This section determines the biaxial strain in the (001) plane that brings the mean nearest-neighbour distance of ZnSe (zinc blende) to 2.432 Å within 0.002 Å. The calculations use PET-MAD-S 1.6 in UPET. Our calculations admit no settings other than -4.5, -3, -1.5 and 0 %.

We begin at 0 % and obtain 2.453 Å. So far the value is too high. Given that stretching a crystal usually moves its atoms apart, the search turns to -3 %, where the calculation yields 2.432 Å. With this value inside the tolerance, the search stops. It takes two runs in all.